The aim was a volume per atom of 19.776 Å³ for CuAgAu2Sn2 (Immm), within 0.009 Å³, by varying the strain along [100] under uniaxial stress. Calculations used PET-OMat-S in UPET 0.3.1. Only -2, -1, 0, +1 and +2 % are available as settings for the runs.

A first calculation at 0 % yields 19.829 Å³. The current result is too high. Because stretching a crystal usually gives it more volume, the search moved to -1 %, which gave 19.773 Å³. This lies within the tolerance, which ends the search after two runs.